This search runs through 11 crystals of four elements to find a net spin moment per atom of 0.262 μB, allowing 0.060 μB. Calculations with PBE in FLEUR MaX-R8.1 are done for one crystal at a time. The structures used here are those obtained by relaxation with PBEsol. Earlier calculations give the density of states near the Fermi level for every candidate. The values are as follows.

| candidate | structure | DOS within 0.2 eV of the Fermi level (states/eV per atom) |
|---|---|---|
| Ba2CoHgO4 | P4/mmm | 0.37 |
| MnFeCoNi5 | Pmm2 | 0.76 |
| MnFe6PdPt2 | P4mm | 0.85 |
| NaNdMgHg | F-43m | 2.13 |
| MnFeCo2Ni4 | C2/m | 1.01 |
| VCuTeO | P4/nmm | 0.47 |
| ZrCrCN | R3m | 0.54 |
| Co2Ni2PdPt3 | P4mm | 1.24 |
| CrInFeCu | P4mm | 0.88 |
| Co2Ni2SiGe | P-6m2 | 0.67 |
| Fe5CoCuPt | P4/mmm | 0.84 |

For crystals of four elements, earlier results indicate that the net spin moment per atom is mostly larger where the density of states near the Fermi level is higher. This serves as a guide.

NaNdMgHg is calculated first and gives a net spin moment per atom of 1.028 μB. A value above the target calls for a lower density of states near the Fermi level. The choice is Co2Ni2PdPt3, whose density of states near the Fermi level is 1.24 states/eV per atom, and its result is 0.816 μB. The result exceeds the target. The next candidate should have a lower density of states near the Fermi level, and Fe5CoCuPt, at 0.84 states/eV per atom, is chosen. It yields 1.853 μB. The rule of thumb fails for Fe5CoCuPt, whose result moved away from the target. The density of states near the Fermi level is therefore only a partial guide, and the search continues. To bring the value down, a candidate with a lower density of states near the Fermi level is taken: Ba2CoHgO4, at 0.37 states/eV per atom. The result is 0.227 μB. Ba2CoHgO4 meets the target with 0.227 μB.